We look for the uniaxial strain along x that brings the band gap of AlN (wurtzite) to 4.34 eV, to within 0.02 eV, with LDA calculations run in the unnamed code. Only 0, +0.6, +1.2, +1.8, +2.4 and +3 % are available as settings for the runs.

The run at 0 % comes first and returns 4.42 eV.

The first run used an end setting of the range and its result was too high, so only settings on one side remain. The next is +1.2 %, which gives 4.28 eV.

A straight line through the last two runs reaches the target near +0.69 %. The nearest available setting is +0.6 %, which gives 4.35 eV.

That meets the target 4.34 eV within the tolerance. Search complete after three runs.